There are 11 crystals that contain sulfur to choose from. We want one with a maximum zone-centre phonon frequency without LO shift of 431 cm⁻¹, give or take 30 cm⁻¹. We calculate one candidate at a time with MACE-MPA-0+D3(BJ) in MACE. We already know the mean atomic mass for all candidates. The table shows these values.

| candidate | structure | mean atomic mass (u) |
|---|---|---|
| MgBeHg2S4 | P3m1 | 70 |
| MoSnS4 | P-6m2 | 57 |
| ZnHg2Te2S | P3m1 | 126 |
| HfSn2S6 | C2/m | 68 |
| In2SeS | P-3m1 | 85 |
| Cd3Hg3Se5S | P3m1 | 114 |
| Cs2CdS2O6 | R-3m | 49 |
| Bi4Te3S3 | P2/m | 131 |
| Hf2SeS3 | Cm | 89 |
| CuSO3 | P2_1/m | 29 |
| B2S3 | P3_121 | 24 |

For crystals that contain sulfur, earlier results show that the mean atomic mass and the maximum zone-centre phonon frequency without LO shift mostly move in opposite ways. So a higher mean atomic mass points to a lower maximum zone-centre phonon frequency without LO shift. I chose candidates with this in mind.

The search begins with HfSn2S6. Its maximum zone-centre phonon frequency without LO shift is 336 cm⁻¹.

This is too low. So we pick a crystal with a lower mean atomic mass: Cs2CdS2O6, with 49 u. It gives 847 cm⁻¹.

That value is too high. We move to a higher mean atomic mass and take MoSnS4, whose mean atomic mass is 57 u. The result is 425 cm⁻¹.

The value is close enough to 431 cm⁻¹. This crystal is the answer.